A crystal with the wanted mean nearest-neighbour distance among crystals that contain gallium

Goal: find which of 12 crystals that contain gallium has a mean nearest-neighbour distance of 2.1170 Å, within 0.0200 Å. Candidates are calculated one at a time with SevenNet-0 in SevenNet 0.13.0. The candidates and their known mean atomic masses are listed below.

```
candidate           mean atomic mass (u)
Ti2AlGaO6 (R3)                     28.84
Y2GaInO6 (P-6m2)                   45.83
Ga2O3 (Cmcm)                       37.49
Ga2CuAgTe2Se2 (C2)                 90.50
Gd2GaAu2Bi (P-6m2)                164.52
CrGaF5 (Immm)                      30.96
GaAlN2 (R3m)                       31.18
AlGa4P2N3 (Cm)                     40.98
Ga4N3F3 (Cm)                       37.79
AlGa3Te2Se2S2 (P1)                 71.34
Ga5InAs6 (R3)                      76.08
Ba2LiGaO4 (P4/mmm)                 51.91
```

Earlier results show that for crystals that contain gallium the mean atomic mass and the mean nearest-neighbour distance mostly rise together: a higher mean atomic mass, a larger mean nearest-neighbour distance. The choice follows this rule.

Starting with Ga5InAs6, we obtain a mean nearest-neighbour distance of 2.5054 Å. Above target. The next candidate, Ti2AlGaO6, has a lower mean atomic mass of 28.84 u and gives 1.9405 Å. A straight line through the last two results puts the target at a mean atomic mass of about 43.60 u. Of the remaining candidates, Y2GaInO6 comes nearest (45.83 u) and gives 2.0864 Å. A straight line through the last two results meets the target at a mean atomic mass of about 49.39 u, so we calculate Ba2LiGaO4, the nearest remaining at 51.91 u, and get 2.1257 Å. This crystal is therefore the one looked for. Search complete after four runs.